The question is which biaxial strain in the (0001) plane brings the mean nearest-neighbour distance of MgI2 (CdI2 type) to 2.899 Å, within 0.002 Å. Calculations with PBE+D3(BJ) in VASP answer it. The set of possible settings is limited to -2, -1, 0, +1 and +2 %.

The search starts at 0 %. The result is 2.910 Å.

So far the result is too high. Since stretching a crystal usually moves its atoms apart, the next setting is -1 %. It gave 2.899 Å. This matches the target within the tolerance. The search ends here.